In this example we search among 10 crystals that contain gallium. The goal is a maximum zone-centre phonon frequency without LO shift of 249.35 cm⁻¹, within 10.00 cm⁻¹. We run PBE calculations in the unnamed plane-wave code, one candidate after another.

Earlier calculations give the bulk modulus of each candidate. The table below lists these values.

| candidate | bulk modulus (GPa) |
|---|---|
| Al2GaSb2As (Imm2) | 52 |
| GaInAsN (I2_12_12_1) | 82 |
| Sc3AlGaN5 (R3m) | 208 |
| GaIn5P6 (P31m) | 62 |
| Al5GaN6 (P31m) | 190 |
| GaAlSb2 (C2/m) | 51 |
| Ga4SbAsP2 (Pm) | 61 |
| GaIn4P5 (R3m) | 62 |
| Y2Sc3GaN6 (C2/m) | 177 |
| ScAl2GaO6 (R3) | 202 |

Earlier work on crystals that contain gallium gives us a hint. If the bulk modulus is higher, the maximum zone-centre phonon frequency without LO shift is mostly higher as well. We follow this hint when choosing. Let us begin with Y2Sc3GaN6. Its maximum zone-centre phonon frequency without LO shift is 596.65 cm⁻¹. The value lies above the target. The next candidate should have a lower bulk modulus. GaAlSb2 has 51 GPa, and it gives 247.32 cm⁻¹. Here we have found the crystal we were looking for. No more candidates need checking.